Which pressure yields a lattice parameter a of 2.873 Å (within 0.006 Å) for InCuAg2 (P3m1)? We answer with r2SCAN calculations in VASP. Runs are possible at 0, 4, 8, 12 and 16 GPa, and at no other setting.

The first run, at 0 GPa, gives 2.981 Å. The current result is too high. We use the fact that pressure usually shortens the lattice parameters and choose 8 GPa as the next setting. This run gives 2.905 Å. Through the last two results, a straight line hits the target near 11.4 GPa. At 12 GPa, the nearest setting we can use, we get 2.876 Å. We accept this result, since it falls within the tolerance around the target 2.873 Å. The search ends after three runs.